Among 9 crystals of three elements, we seek one whose band gap is 4.7 eV within 0.1 eV, calculating candidates one by one with G0W0@PBE in VASP 6.6.1. The crystal structures had been relaxed beforehand with PBEsol.

Known values of mean atomic mass for the candidates are as follows.

| candidate | mean atomic mass (u) |
|---|---|
| K3NaH4 (Pm-3m) | 18.0 |
| YVO4 (I4_1/a) | 34.0 |
| ScBN2 (P-4m2) | 20.9 |
| ZnSiO3 (Cm) | 28.3 |
| LaAlSe3 (I-4m2) | 80.6 |
| AlGaSe3 (Cc) | 66.7 |
| KHF2 (I4/mcm) | 19.5 |
| Ca3ZnO4 (Pm-3m) | 31.2 |
| GaAl3N4 (Pm-3m) | 25.8 |

Among crystals of three elements, a higher mean atomic mass mostly goes with a smaller band gap, according to earlier results. The search uses this trend to pick the next candidate.

For GaAl3N4, the first candidate, the result is 3.3 eV.

The next candidate, K3NaH4, has a lower mean atomic mass of 18.0 u, chosen because the last result was too low. Its result is 4.6 eV.

This is the crystal that matches 4.7 eV, found after two runs.